## Searching crystals that contain phosphorus for a given effective hole mass

Among 10 crystals that contain phosphorus, one with an effective hole mass of 1.3 mₑ is sought, within 0.1 mₑ. The effective hole mass comes from PBE runs in GPAW 26.7.0 with local orbitals, one candidate after the other. All geometries come from an earlier relaxation with PBEsol.

The table lists the band gap of each candidate, taken from earlier calculations.

| candidate | structure | band gap (eV) |
|---|---|---|
| AlP | zinc blende | 1.6 |
| AgPN2 | I-42d | 2.1 |
| Al4AsP3 | P-4m2 | 1.4 |
| Al2Ga2AsP3 | Pm | 1.3 |
| Ga2In2SbP3 | Fmm2 | 0.4 |
| LiZnP | half-Heusler | 1.3 |
| Ga2In2AsP3 | Pm | 0.3 |
| TaPb2PO6 | Amm2 | 1.4 |
| Al3In2P5 | Imm2 | 1.3 |
| GaBP2 | P-4m2 | 0.5 |

The choice is guided by earlier results for crystals that contain phosphorus: where the band gap is larger, the effective hole mass is mostly larger as well.

The search starts with Al4AsP3, which gives 0.3 mₑ. Below the target. AgPN2 has a larger band gap, 2.1 eV, and gives 1.3 mₑ. A match. Search finished after two runs.